Which strain along [0001] under uniaxial stress gives ScAlO3 (R32) a minimum direct gap of 4.484 eV, within 0.004 eV? Each run is an optB88-vdW calculation in SIESTA. The crystal structures had been relaxed with PBE before these calculations. The available settings are -2.4, -1.2, 0, +1.2 and +2.4 %, and no runs can be made at other values.

First run at 0 %: 4.462 eV.

Below target. To find the direction, a second run at -1.2 %: 4.362 eV.

The last step moved away from the target, so +1.2 %, on the other side, is next. It gives 4.475 eV.

Continuing in the same direction to +2.4 % gives 4.485 eV.

This is within the tolerance, so the search ends.

Interpolated, the setting for exactly 4.484 eV is about +2.28 %.